Calculations with SevenNet-0, performed with SevenNet 0.13.0, are used to establish at which biaxial strain in the (0001) plane the strain normal to the plane of LuAl2BiO6 (R3) comes to −0.802 % within 0.200 %. The settings open to calculation are restricted to -2.4, -1.2, +1.2 and +2.4 %.

The starting point is +2.4 %, for which −1.383 % is found. Because the current result is too low and a crystal that is stretched in a plane usually gets thinner across it, the search proceeds to +1.2 %. The value found there is −0.725 %. The target of −0.802 % is reached at +1.2 %, where −0.725 % is found, and the search is concluded after two runs. The setting at which exactly −0.802 % would be reached is estimated by interpolation between the runs as about +1.34 %.